For MnFeCo3Ni3 (P-4m2), the biaxial strain in the (001) plane that brings the density of states near the Fermi level to 1.27 states/eV per atom within 0.01 states/eV per atom was sought through calculations with LDA in FLEUR. The structures used had been relaxed beforehand with PBEsol. No settings other than 0, +1.2, +2.4 and +3.6 % can be used in the calculations.

At 0 %, the first calculation yielded 1.31 states/eV per atom. With the first run placed at the end of the range and its value found to be too high, the settings on one side were excluded. The calculation at +2.4 % followed and gave 1.24 states/eV per atom. By a linear estimate, the target is reached at about +1.4 %. The run at the nearest setting, +1.2 %, yielded 1.27 states/eV per atom. The target of 1.27 states/eV per atom was thus met within the tolerance, and no further runs were made.